Calculations with PET-OMAD-S, performed in UPET, are used to determine the pressure at which AlRh (CsCl type) attains a mean nearest-neighbour distance of 2.547 Å, to within 0.001 Å. The set of settings at which calculations were possible is limited to 0, 1.5, 3, 4.5 and 6 GPa.

A first run is made at 0 GPa, giving 2.572 Å. Given that the present result is too high, and given that pressure usually brings the atoms closer together, the appropriate next setting is 1.5 GPa. It gives 2.565 Å. Drawing a straight line through the two most recent results suggests about 5.4 GPa. The run is therefore made at 6 GPa, the nearest available setting, and yields 2.547 Å. With 2.547 Å at 6 GPa, the target of 2.547 Å is reached within the tolerance after three runs in total.